The question here is at which biaxial strain in the (001) plane the density of Cs2AgBiCl6 (Fm-3m) reaches 4.280 g/cm³, within 0.007 g/cm³. Calculations with vdW-DF-C09 in SIESTA 5.4.2 are used to answer it. Within this work, runs are possible at -2.25, -1.5, -0.75 and 0 % and at no other settings.

A first run is made at -2.25 % and gives 4.418 g/cm³. It is known that stretching a crystal usually lowers its density. With the present value too high, the next run therefore uses -0.75 %, which yields 4.328 g/cm³. According to a linear estimate from the last two runs, the target lies near +0.05 %. The closest available setting, 0 %, gives 4.284 g/cm³. With this value inside the tolerance, the search is complete after three runs.